# The degree of spin polarisation near the Fermi level across crystals of space group Cmmm: finding a match

Our goal is a crystal with a degree of spin polarisation near the Fermi level of 100.64 %, within 2.00 %, among 10 crystals of space group Cmmm. With rSCAN in VASP 6.6.1, we calculate one candidate at a time until we find one. The structures entering these calculations come from an earlier relaxation with PBE. We can use the mean atomic mass, which is already known for all candidates, and which the table below lists.

| candidate | mean atomic mass (u) |
|---|---|
| CrCoCl2F2 | 37 |
| Fe3Co2Pt | 80 |
| FeCoPd2 | 82 |
| FeCoPt2 | 126 |
| VCrO4 | 28 |
| NbRuO4 | 43 |
| FeCoNi2 | 58 |
| Co3Rh | 70 |
| TiTaO4 | 49 |
| Fe3Co2Pd | 65 |

Among crystals of space group Cmmm, earlier results show that the degree of spin polarisation near the Fermi level is mostly lower when the mean atomic mass is higher, which gives us a sensible order in which to test the candidates.

We begin the search with Co3Rh, obtaining a degree of spin polarisation near the Fermi level of 60.27 %.

That falls short of the target, so we move to CrCoCl2F2, which has a lower mean atomic mass of 37 u. The calculation gives 100.00 %.

This matches the target of 100.64 %, so the search stops after two runs.